## Determination of the share of Cu replaced by Cd at which Al2Cu (I4/mcm) attains a specified lattice parameter a

For Al2Cu (I4/mcm), runs with PET-MAD-S 1.6 in UPET were used to locate the share of Cu replaced by Cd that gives a lattice parameter a of 5.9896 Å ± 0.0060 Å. Results exist for the settings 0, 6.25, 12.5 and 25 % only. Intermediate settings were not computed.

The run at 25 %, the first of the series, gives 6.1196 Å. A value that is too high at the outermost setting leaves only one direction open. This was the outcome of the first run, and the search continued with 6.25 %, which gave 6.0244 Å. The last step moved in the right direction but not far enough. The next run, at 0 %, gives 5.9933 Å. This value lies within the tolerance of the target, and the search stops after three runs.